Here's the question. At what share of S replaced by Se does the density of PbS2 (Fd-3m) reach 6.572 g/cm³, within 0.050 g/cm³? We answer it with HSE06 calculations in the unnamed code. The choices are 0, 37.5, 62.5, 75 and 100 %. Those are the only settings we can run.

At 0 %, the result is 5.725 g/cm³. That's our starting point. Too low at the extreme setting. So we can drop that end and look only the other way. 37.5 % is next. The result is 6.165 g/cm³.

Put a straight line through those two points. The target sits at roughly 72 %. We run 75 %, the nearest setting, and get 6.559 g/cm³. That is close enough to 6.572 g/cm³. The search is done after three runs.